# Search over strain along [0001] under uniaxial stress for a set minimum direct gap of Si11Ge3 (R3m)

The question is which strain along [0001] under uniaxial stress brings the minimum direct gap of Si11Ge3 (R3m) to 0.920 eV, within 0.005 eV. Calculations with LDA in VASP answer it. These calculations start from structures relaxed with PBEsol. Runs are possible only at -1, -0.5, 0, +0.5 and +1 %.

The first run, at +1 %, gives 0.982 eV. The first setting lay at the edge of the range. The resulting value was too high. The search could only continue in one direction. It continued with +0.5 %. The value there is 0.959 eV. A straight line through the last two runs reaches the target near -0.35 %. The nearest available setting is -0.5 %. It gives 0.910 eV. Results at -0.5 % and +0.5 % enclose the target. The search moves to 0 %, which gives 0.936 eV. The search finds no suitable setting. -0.5 % and 0 % are adjacent, and 0.920 eV lies between their results. Both miss the tolerance. The best of the two is -0.5 %, at 0.910 eV. A linear estimate places the target at about -0.31 %.